# A hunt through crystals that contain oxygen for a given density

We have 14 crystals that contain oxygen and want one with a density of 5.792 g/cm³, give or take 0.100 g/cm³. Each candidate gets its own SevenNet-l3i5 calculation in SevenNet 0.13.0. For each candidate, the table lists the mean atomic mass, which is known beforehand.

| candidate | structure | mean atomic mass (u) |
|---|---|---|
| HfTiO4 | P4/mmm | 48.39 |
| ScAlO3 | R-3c | 23.99 |
| Y2AlFeO6 | Fm-3m | 35.66 |
| Hf2VWO8 | C222 | 59.98 |
| ZrTi2NbO8 | C222 | 33.99 |
| Bi4PIO4 | C2/m | 105.78 |
| Mg2TiGeO6 | R3 | 26.51 |
| ZrSiGe2O8 | Amm2 | 32.71 |
| Zn4GaInO7 | P6_3/mmc | 42.93 |
| BaHfTi2O6 | R32 | 50.75 |
| BaSrTiSnO6 | P4mm | 48.75 |
| SrTeO3 | P2_1/m | 52.64 |
| La2MgGeO6 | R-3 | 47.07 |
| PdO2 | I4_1/amd | 46.14 |

For crystals that contain oxygen, earlier results link the two properties: where the mean atomic mass is higher, the density is mostly higher too. That pattern steers the search. For BaHfTi2O6, the first candidate, the calculation returns 6.758 g/cm³. That is too high, so we pick a crystal with a lower mean atomic mass: Y2AlFeO6, with 35.66 u. It gives 5.460 g/cm³. A straight line through the last two results puts the target at a mean atomic mass of about 39.52 u. Of the remaining candidates, Zn4GaInO7 comes nearest with 42.93 u, and it gives 5.788 g/cm³. With that, the search finds its crystal and ends.